In this example, the question is which of 10 crystals that contain cadmium has a minimum optical phonon frequency of 117 cm⁻¹, within 4 cm⁻¹. We calculate the minimum optical phonon frequency for one candidate at a time, using PBEsol in VASP.

From earlier calculations we already know the bulk modulus of each candidate. The table lists them.

| candidate | structure | bulk modulus (GPa) |
|---|---|---|
| CdAgSb | half-Heusler | 72.7 |
| K4CdP2 | R-3m | 17.7 |
| Cd2Pt | antifluorite | 98.3 |
| Cd2HgSe2S | I-4m2 | 55.0 |
| CdTe | P6_422 | 47.4 |
| In2CdS4 | I-4 | 30.1 |
| Mn2CdSi | P4/mmm | 146.7 |
| MgCd2Te2Se | Cm | 42.8 |
| Cd2Hg3Te3Se2 | Imm2 | 44.8 |
| BaCd2P2 | P-3m1 | 58.4 |

Earlier results for crystals that contain cadmium show that those with a higher bulk modulus mostly have a higher minimum optical phonon frequency. We can use this to guide the choice.

1. As a first try, Cd2Hg3Te3Se2 gives 18 cm⁻¹.
2. This is too low, so a crystal with a higher bulk modulus is taken next: Mn2CdSi, with 146.7 GPa. It gives 115 cm⁻¹.

Here we have found the crystal we wanted, after two runs.